Effect of pressure on the c-axis product of resistivity and mean free path of TaGa3 (I4/mmm)

Calculations with PBE in VASP were run to find the pressure that brings the c-axis product of resistivity and mean free path of TaGa3 (I4/mmm) to 33.0 ×10⁻¹⁶ Ω m², within 0.1 ×10⁻¹⁶ Ω m². Calculations can only be run at 0, 3, 6 and 9 GPa.

At 0 GPa, the first run gives 31.0 ×10⁻¹⁶ Ω m². Because the opening run already used the outermost setting and came out too low, the search could move in one direction only. The next run used 6 GPa, with the result 33.0 ×10⁻¹⁶ Ω m². The target of 33.0 ×10⁻¹⁶ Ω m² is met within the tolerance, and no further runs are needed.